Using GFN1-xTB in tblite 0.8.0, we search for the biaxial strain in the (001) plane at which the mean nearest-neighbour distance of GeSiC2 (P-4m2) lies within 0.0008 Å of 1.9506 Å. Runs are available only at -2.25, -1.5, -0.75 and 0 %, and no intermediate settings may be used.

A first calculation at −0.75 % yields 1.9454 Å. At this stage the value is too low. It is known that stretching a crystal usually moves its atoms apart, and so the setting 0 % should bring the value closer to the target. The run gives 1.9508 Å. This is within the tolerance of the target, so the search ends here. To hit 1.9506 Å exactly, interpolation between the runs suggests a setting of about −0.028 %.